Calculations with PET-OMAD-S, carried out in UPET, were used to determine the share of Ir replaced by Rh at which the volume per atom of Ir (fcc) equals 14.01 Å³ within 0.03 Å³. Results exist for the settings 0, 25, 50, 75 and 100 % only. Intermediate settings were not computed.

A first calculation at 75 % gives 13.63 Å³. This is below the target. Since one run does not show which direction to take, a second run is made at 25 %, giving 13.90 Å³. A straight line through the last two runs reaches the target at about 5 %. The nearest available setting is 0 %, which gives 14.03 Å³. The result is close enough to 14.01 Å³, so no further runs are needed. The search took three runs.